The aim here is to find the pressure for which Rb2SnCl6 (Fm-3m) has a mean nearest-neighbour distance of 2.666 Å, to within 0.002 Å. Calculations were carried out with VASP at the SCAN level. Runs are available at 0, 0.5, 1, 1.5 and 2 GPa and at no other settings.

At 0 GPa, the calculated value is 2.693 Å. Because pressure usually brings the atoms closer together, a result that is too high points towards 1 GPa. The calculation at that setting gives 2.673 Å. From the last two runs, a linear estimate puts the target at approximately 1.35 GPa. At 1.5 GPa, the closest available setting, the value is 2.665 Å. This lies within the tolerance, and the search ends here.